### Among crystals of three elements: a crystal with a specified mean nearest-neighbour distance

One candidate at a time, the mean nearest-neighbour distance of 12 crystals of three elements is calculated with SevenNet-l3i5+D3(BJ) in SevenNet until one comes to 2.891 Å within 0.040 Å. The table gives the known mean atomic mass for every candidate.

| candidate | mean atomic mass (u) |
|---|---|
| Bi2Te2S (R-3m) | 141.0 |
| BaZrO3 (I4/mcm) | 55.3 |
| Zn7Se2S5 (I-4m2) | 55.4 |
| YScN2 (C2/m) | 40.5 |
| ScIn3O6 (R32) | 48.5 |
| HfTiO4 (I4_1/amd) | 48.4 |
| CaMg2N2 (P-3m1) | 23.3 |
| KCdF3 (cubic perovskite) | 41.7 |
| BiOF (R-3m) | 81.3 |
| BaSr3O8 (Immm) | 44.0 |
| SnSiO4 (Cmmm) | 35.1 |
| LaClO (P4/nmm) | 63.5 |

The choice is guided by earlier results for crystals of three elements: where the mean atomic mass is higher, the mean nearest-neighbour distance is mostly larger too.

1. First comes CaMg2N2. Its mean nearest-neighbour distance is 2.207 Å.
2. That is too low. The next candidate has a higher mean atomic mass: BiOF (81.3 u), which gives 2.346 Å.
3. As the value is below the target, Bi2Te2S is chosen next for its higher mean atomic mass of 141.0 u. It yields 3.005 Å.

Search closed without a match. On the results so far and the rule guiding the search, the wanted crystal should have a mean atomic mass between 81.3 u and 141.0 u, but none of the untried candidates falls within that range. The nearest result was that of Bi2Te2S, at 3.005 Å.